# Finding the biaxial strain in the (10-10) plane that gives Y2GaInO6 (P-6m2) the wanted density

Using SevenNet-0 in SevenNet, we look for the biaxial strain in the (10-10) plane at which Y2GaInO6 (P-6m2) reaches a density of 5.489 g/cm³, allowing 0.005 g/cm³ either way. The available settings are -1, -0.5, 0, +0.5 and +1 %, and no others can be run.

Starting at +0.5 %, we get 5.513 g/cm³. Given that stretching a crystal usually lowers its density, and with the last value too high, the search moves on to +1 %. That run gives 5.488 g/cm³. That lands within the tolerance, so we are done after two runs. Interpolating between the runs, we would expect exactly 5.489 g/cm³ at about +0.980 %.